# Finding the biaxial strain in the (001) plane that gives ZrSiGe2O8 (Cmmm) the wanted density

We want to find the biaxial strain in the (001) plane at which ZrSiGe2O8 (Cmmm) has a density of 5.14 g/cm³, give or take 0.01 g/cm³. To find it, we run revPBE in SIESTA. The set of possible runs is limited to -1.6, -0.8, 0, +0.8 and +1.6 %.

At 0 %, the first calculation comes out at 5.20 g/cm³.

The current value is too high. It is known that stretching a crystal usually lowers its density. Following that, the next setting is +0.8 %, with a result of 5.14 g/cm³. So the answer is +0.8 %, where the result is 5.14 g/cm³. It took two runs to get there.